This section looks for a density of states near the Fermi level of 0.41 states/eV per atom among 11 crystals that contain nitrogen, with a tolerance of 0.02 states/eV per atom. Calculations use PBEsol+SOC in VASP 6.6.1 and are done one by one. The geometries used here come from a prior PBEsol relaxation.

We already have the mean atomic mass for every candidate, as follows.

```
candidate  structure  mean atomic mass (u)
Sc3InN         Pm-3m                    53
Gd4BiSbN4     P4/mmm                   102
Y3InN          Pm-3m                    79
V3N            P-6m2                    42
La2BiN        P4/nmm                   125
Gd2BiN        P4/nmm                   134
Mn3N           P-6m2                    45
Nb2MoCN2       P-6m2                    54
TaNbN2         P-6m2                    75
Nb2VCN2        P-6m2                    46
Nb2WCN2        P-6m2                    68
```

For crystals that contain nitrogen, a higher mean atomic mass mostly goes with a lower density of states near the Fermi level. The choice of candidate follows this.

TaNbN2 is calculated first. The density of states near the Fermi level is 0.19 states/eV per atom.

This is too low. A crystal with a lower mean atomic mass is next: Mn3N, with 45 u. It gives 0.67 states/eV per atom.

Too high. Next is Nb2WCN2, whose mean atomic mass is higher at 68 u. The result is 0.27 states/eV per atom.

The linear estimate for the mean atomic mass is about 60 u. Nb2MoCN2 comes closest among the remaining candidates, at 54 u. Result: 0.31 states/eV per atom.

To bring the value up, a crystal with a lower mean atomic mass is chosen. This is Nb2VCN2 (46 u), which gives 0.41 states/eV per atom.

That is within the tolerance, so this crystal is the one sought. The search took five runs.